Target lattice parameter a for Ga4AsP3 (Amm2): search over the share of Ga replaced by Al

It is to be determined at which share of Ga replaced by Al a lattice parameter a of 3.894 Å ± 0.001 Å is obtained for Ga4AsP3 (Amm2). PBEsol calculations are run in VASP for this. Runs may be carried out at 0, 25, 50, 75 and 100 %, and at no other settings.

The first run is made at 100 %, and 3.906 Å is obtained. Too high a value was returned by the first run, made at an extreme setting. This left settings on a single side, of which 50 % was taken next. It gave 3.896 Å. The value moved toward the target without reaching it. Going further, to 25 %, gives 3.890 Å. No available setting gives a result within the tolerance. The target of 3.894 Å lies between the results for the neighbouring settings 25 % and 50 %, but neither result is close enough. The closest is 50 %, with 3.896 Å. A straight line between the two results reaches 3.894 Å at about 42 %.